Search for NaNO2 (Imm2): at what thickness of a film with (110) faces is the electron affinity equal to 3.24 eV, within 0.01 eV? Each run is a PBE calculation in GPAW. Relaxation of the structures was done earlier, with r2SCAN. Runs are available only at 6.1, 9.1, 12.1 and 15.2 Å.

Starting at 12.1 Å gives 3.20 eV.
Too low. A second run at 15.2 Å shows which way to go. It gives 3.23 eV.
That is close enough to 3.24 eV. Search done after two runs.